Biaxial strain in the (001) plane needed for a given volume per atom of Ta3NbC4 (Pm-3m)

For Ta3NbC4 (Pm-3m), the biaxial strain in the (001) plane is adjusted until the volume per atom comes to 11.364 Å³, within 0.020 Å³. The volume per atom is calculated with PBE in the unnamed plane-wave code. Runs are available only at 0, +0.8, +1.6 and +2.4 %.

At 0 %, the first run gives 11.229 Å³.
So far the result is too low. Because stretching a crystal usually gives it more volume, the search moved to +1.6 %. That run gave 11.486 Å³.
A straight line through the last two results meets the target near +0.84 %. The run at +0.8 % gives 11.352 Å³.
This value lies close enough to the target of 11.364 Å³. The search is complete.